This section records a search for the pressure that brings the density of Au (fcc) to 20.06 g/cm³, with a tolerance of 0.08 g/cm³. All runs use EAM in LAMMPS 22 Jul 2025. Calculations are available only at the following settings: 0, 2, 4 and 8 GPa.

The first setting tried is 0 GPa, and the value there is 19.40 g/cm³. The next run uses 4 GPa and gives 19.83 g/cm³. This choice follows from the value so far being too low, since pressure raises the density. A linear estimate from the last two runs puts the target at about 6.1 GPa. The closest setting available is 8 GPa, and it gives 20.23 g/cm³. The search ends without a suitable setting. The target of 20.06 g/cm³ lies between the results for the adjacent settings 4 GPa and 8 GPa, yet both fall outside the tolerance. The closer of the two is 8 GPa, with 20.23 g/cm³. A straight line between them reaches the target at roughly 6.3 GPa.